The target is a longitudinal speed of sound of 4.483 km/s, with a tolerance of 0.050 km/s. There are 12 crystals of space group P3m1 to choose from. We calculate them one at a time, with EAM in LAMMPS. The mean atomic mass does not need to be calculated. The table below gives it for every candidate.

| candidate | mean atomic mass (u) |
|---|---|
| CoNi2Cu | 60.0 |
| Co5Ni4Ag | 63.7 |
| Ti2CuAg | 66.8 |
| CuAgPt | 122.2 |
| Co3Ni2Pd5 | 82.6 |
| CoNi2Pd | 70.7 |
| AlCu7Ag8 | 83.4 |
| NiAg | 83.3 |
| Al6NiCuPt2 | 67.4 |
| Co5Ni2Pt3 | 99.7 |
| TiAlCu | 46.1 |
| AlNiCu2 | 53.2 |

Earlier work on crystals of space group P3m1 gives us a hint. If the mean atomic mass is higher, the longitudinal speed of sound is mostly lower. We follow this hint when choosing. Let us begin with TiAlCu. Its longitudinal speed of sound is 5.230 km/s. The result is above what we want. We turn to CoNi2Pd, which has a higher mean atomic mass of 70.7 u. Its calculation gives 4.841 km/s. A linear estimate from the last two results places the target near a mean atomic mass of 93.3 u. The closest remaining candidate is Co5Ni2Pt3, at 99.7 u, giving 4.477 km/s. This is the crystal we were looking for. The search stops here.